# The pressure at which MgPbTeSe (P3m1) reaches a chosen lattice parameter c

Using WC in GPAW, we calculate the lattice parameter c of MgPbTeSe (P3m1) at several values of the pressure until it reaches 8.479 Å, within 0.010 Å. Calculations are available only at 0, 1.5, 3 and 4.5 GPa, so the answer has to be chosen from among these settings.

The search opens with a run at 0 GPa, which gives 8.586 Å.

We know that pressure usually shortens the lattice parameters. With the value so far too high, this tells us to continue with 1.5 GPa, and that run yields 8.481 Å. The result agrees with 8.479 Å to within the tolerance, and no further runs are needed.